Here the share of Ga replaced by B is varied until the formation energy of AlGa2In2Sb5 (C222_1) lies within 0.02 eV/atom of 0.00 eV/atom. Every run uses r2SCAN and the program GPAW 26.7.0. The calculations can be carried out only at the following settings: 0, 25, 50, 75 and 100 %.

The opening run is made at 50 %, and it returns -0.04 eV/atom. The result falls short of the target, and one run gives no sense of direction, so the next trial is at 25 %. It returns -0.13 eV/atom. This was a step in the wrong direction. A run at 75 %, on the other side, returns 0.06 eV/atom. Between 50 % and 75 % there are no further settings, and although their results straddle 0.00 eV/atom, neither is close enough. We report 50 % as the closest, at -0.04 eV/atom. Drawing a straight line between the two results, the target would be met at about 60 %.